Searching crystals that contain tellurium for a target band gap

Among 10 crystals that contain tellurium, I search for a band gap of 2.1 eV within 0.1 eV, using WC in GPAW for one candidate after another. The calculations start from structures previously relaxed with r2SCAN. I already have the mean atomic mass for every candidate, as listed here.

```
candidate     structure  mean atomic mass (u)
Cs4TeSe5             Cm                 105.4
Sn2Pb2TeSe3      P4/mmm                 127.0
NaTeHO4          P2_1/c                  30.8
Hg6Te4SeS          C222                 152.1
Zn3CdTeSeS2          Cm                  72.4
Ga2TeS2          I4_1md                  66.2
PbTeO3           P2_1/m                  76.6
GeSnBiSb3Te8         Pm                 127.6
MgCd2Te3           P3m1                 105.3
Cd2Hg2Te3Se        P3m1                 136.0
```

In earlier results for crystals that contain tellurium, the band gap mostly falls as the mean atomic mass rises, so a higher mean atomic mass points to a smaller band gap. I picked candidates on that basis.

The first candidate is NaTeHO4, with a band gap of 2.5 eV. Since the value is above the target, I choose Ga2TeS2, whose mean atomic mass is higher at 66.2 u. Its result is 2.1 eV. It matches the target of 2.1 eV, so the search ends with this crystal.